The aim is to identify, among 13 crystals of three elements, one with a mean nearest-neighbour distance of 2.48 Å within 0.04 Å, and to this end the candidates are calculated one at a time with PBE+D3(BJ) in the unnamed plane-wave code.

The table below lists the candidates together with their mean atomic mass, which is already known.

```
candidate	structure	mean atomic mass (u)
Hg2AsBr	R3m	139.00
AsPS3	P2_1/c	40.42
B7SbN8	P-6m2	19.34
AlCuCl4	P2/m	38.72
B4PN3	Pmm2	14.53
MoTeSe	R3m	100.84
ZrSn3O8	I-42m	47.95
SnPbO3	Cmcm	74.78
TiSnS4	P2/m	49.14
Hf3Se5S	Cm	106.93
NbPtS4	P2/m	69.37
AuBiO2	P4mm	109.49
Pt2Se3S	P-3m1	109.86
```

Earlier results for crystals of three elements show that those with a higher mean atomic mass mostly have a larger mean nearest-neighbour distance, and this trend guides the choice of candidates.

Starting with AlCuCl4, the calculation gives a mean nearest-neighbour distance of 2.35 Å. Since this is too low, a crystal with a higher mean atomic mass is taken next: TiSnS4, with a mean atomic mass of 49.14 u, which gives 2.47 Å. With this result, the crystal in question is identified as the one that was sought, after two runs in total.